## Tuning the lattice parameter a of Si2Sn (Cm) by share of Si replaced by Ge

We look for the share of Si replaced by Ge that brings the lattice parameter a of Si2Sn (Cm) to 17.952 Å, within 0.020 Å, calculating each setting with PET-MAD-S 1.6 in UPET. Only the settings 0, 12.5, 62.5, 75 and 100 % are available, so the search is limited to these values.

First setting: 62.5 %. Result: 18.257 Å.
Since the value is too high and one run cannot tell the direction, we also run at 0 %. The result is 17.963 Å.
This is close enough to 17.952 Å: 17.963 Å at 0 %, found in two runs.